# Finding the share of As replaced by P that gives Al4SbAs3 (Cm) a chosen band gap

The target is a band gap of 1.518 eV for Al4SbAs3 (Cm), with a tolerance of 0.020 eV. Runs with LAK in VASP are made at different values of the share of As replaced by P until it is met. All calculations start from structures that had been relaxed with PBE. No settings other than 0, 33.3, 66.7 and 100 % can be run.

A first run at 66.7 % gives 1.458 eV.

The result lies below the target. A single run gives no direction, so the next run is at 33.3 %. This yields 1.513 eV.

This meets the target of 1.518 eV within the tolerance. Two runs were needed in total.